# Which of the crystals of space group R3m that contain phosphorus comes closest to the wanted formation energy

This search runs through 10 crystals of space group R3m that contain phosphorus to find a formation energy of −0.1123 eV/atom, allowing 0.0200 eV/atom. Calculations with PBE+D3 in CP2K are done for one crystal at a time. The mean atomic mass of each candidate is already known and is listed below.

| candidate | mean atomic mass (u) |
|---|---|
| Al4PN3 | 22.6 |
| Al2PN | 24.7 |
| Al2AsP | 40.0 |
| AlGaSbP | 62.4 |
| In5Sb4P | 109.2 |
| Al2In3As4P | 72.9 |
| Al5B2As5P2 | 42.4 |
| GaAlP2 | 39.7 |
| AlIn3SbP3 | 73.3 |
| Ga2AsP | 61.3 |

In earlier results for crystals of space group R3m that contain phosphorus, the mean atomic mass and the formation energy mostly rise together: a higher mean atomic mass comes with a higher formation energy. The search uses this.

Al2AsP is calculated first and gives a formation energy of −0.5747 eV/atom.

To raise the value, a candidate with a higher mean atomic mass is taken: Al2In3As4P, at 72.9 u. The result is −0.3421 eV/atom.

A linear estimate places the target at a mean atomic mass of about 105.4 u. Among those not yet calculated, In5Sb4P comes closest with 109.2 u. It yields −0.1026 eV/atom.

The result matches the target of −0.1123 eV/atom within the tolerance. This crystal is the one looked for.